For GeSb2S4 (R3m), the transverse strain depends on strain along [0001] under uniaxial stress. The aim is a value of -0.08 %, within 0.02 %. The calculations are done with r2SCAN+rVV10 in the unnamed code. The settings at which a calculation may be performed are restricted to -1, -0.5, +0.5 and +1 %.

A first calculation at +1 % gives -0.15 %. So far the result was too low. It is known that a crystal that is stretched in one direction usually shrinks across it. That pointed to +0.5 % as the next setting. The run gave -0.08 %. This meets the target. The setting is +0.5 %, and the value is -0.08 %.